The band gap of crystals that contain oxygen: a screening for a target value

Among 12 crystals that contain oxygen, the aim is to find one with a band gap of 8.605 eV, within 0.200 eV. The band gap is calculated with LC-ωPBE in VASP, one candidate at a time. All calculations start from structures that had been relaxed with HSE06. The table below lists the candidates together with their mean atomic mass, which is already known.

```
candidate            mean atomic mass (u)
ZnGeO3 (R3c)                           37
Cs2Rb2Br2O (I4/mmm)                    88
Rb2Li2Br2O (I4/mmm)                    52
Zn4Si3GeO12 (R3)                       31
Zn4SiGe3O12 (R3)                       35
BaSr3O4 (Pm-3m)                        58
Rb2K2Br2O (I4/mmm)                     61
SrSnO3 (Imma)                          51
MgSiO3 (Cmcm)                          20
Sr3CaO4 (Pm-3m)                        46
Ba2LaRuO6 (P-1)                        61
ZnSiO3 (R3c)                           28
```

Earlier work on crystals that contain oxygen links the mean atomic mass to the band gap inversely. Where the mean atomic mass is higher, the band gap mostly falls. This guides the selection.

The calculation begins with Ba2LaRuO6 and yields 7.744 eV. The value falls short of the target, so the search moves to a lower mean atomic mass. The next candidate, Rb2Li2Br2O, has 52 u. It yields 8.592 eV. This is the crystal that was looked for. No further candidate needs to be examined.